This search runs through 16 crystals of three elements, one r2SCAN calculation in the unnamed code at a time, until a basal-plane Drude plasma energy of 3.8 eV, within 0.2 eV, turns up.

Each candidate's Fermi velocity comes from earlier calculations and appears in the table below.

```
candidate  structure  mean Fermi velocity (×10⁵ m/s)
SrCdSi         P-6m2                             4.3
La2CdCu       P4/mmm                             3.6
NbMoN           P3m1                             5.7
Cu2SnSb        P-6m2                             8.7
Ti2AlW        P4/mmm                             4.2
InCuAg2        P-6m2                            11.1
TiAgIr2       P4/mmm                             3.1
TaNbN           P3m1                             6.3
TiNbB           P3m1                             2.8
Al2NiRu       P4/mmm                             5.5
Ti2CuW        P4/mmm                             3.4
TiTaSi2         R-3m                             4.4
Ti2GaN           R3m                             3.7
Ru2WMo        P4/mmm                             5.4
InNiAu2       P4/mmm                             5.6
TaCuIr2       P4/mmm                             6.0
```

For crystals of three elements, earlier results link the two properties: where the Fermi velocity is higher, the basal-plane Drude plasma energy is mostly higher too. That pattern steers the search.

InNiAu2 goes first, with a basal-plane Drude plasma energy of 6.4 eV. That is too high, so we pick a crystal with a lower Fermi velocity: TiNbB, with 2.8 ×10⁵ m/s. It gives 3.9 eV. This crystal fits the target, and the search finishes after two runs.